### Biaxial strain in the (001) plane and the density of OsSe2 (Pa-3)

The task is to find the biaxial strain in the (001) plane that brings the density of OsSe2 (Pa-3) to 10.784 g/cm³. A deviation of up to 0.030 g/cm³ is accepted. We use MACE-MPA-0 in MACE 0.3.16. We can compute results at -3.6, -2.4, -1.2 and 0 %, and at no other setting.

First, a run at −3.6 %. It gives 11.303 g/cm³. The value so far is too high. It is known that stretching a crystal usually lowers its density. The next run therefore used −1.2 % and gave 10.950 g/cm³. Drawing a straight line through the last two results gives about −0.1 %. The run at 0 %, the nearest setting, yields 10.768 g/cm³. The result lies within the tolerance. No further runs are needed.

The runs are collected below in the order in which they were done.

```
strain (%)  density (g/cm³)
−3.6                 11.303
−1.2                 10.950
0                    10.768
```